To find which of 11 films that contain germanium has an ionisation energy within 0.2 eV of 8.6 eV, I calculated the candidates in turn with HSE03, using VASP. I should mention that the geometries were relaxed beforehand with PBE.

I already had the band gap of every candidate from previous calculations, listed below.

| candidate | crystal structure | film | band gap (eV) |
|---|---|---|---|
| ZnGeP2(110) | I-42d | 5.8 Å | 0.74 |
| SiGeN2O(010) | Cm | 9.0 Å | 2.82 |
| SiGe(11-20) | P3m1 | 7.9 Å, H-capped | 1.71 |
| Ge2TeS(010) | Cm | 4.0 Å | 1.48 |
| SiGeO4(001) | P2/c | 9.3 Å | 4.72 |
| SiGe2(100) | I-4m2 | 8.0 Å, H-capped | 1.72 |
| GeSnS2(010) | Cm | 7.9 Å | 1.42 |
| GePbSe2(110) | P4/mmm | 14.9 Å | 0.77 |
| Sc2GeTe4(100) | I-4m2 | 5.9 Å | 1.26 |
| TiGeO4(010) | Cmmm | 16.3 Å | 2.34 |
| SiGe5(010) | Imm2 | 18.2 Å, H-capped | 0.97 |

I chose with one rule in mind: for films that contain germanium, earlier results show the band gap and the ionisation energy mostly rise together, so a larger band gap points to a higher ionisation energy. The first crystal I calculated was SiGe(11-20), which gave 5.0 eV. As the last result was too low, the search moved to a larger band gap and took SiGeO4(001) (4.72 eV), giving 8.6 eV. That makes this the crystal I was after, matching 8.6 eV closely enough.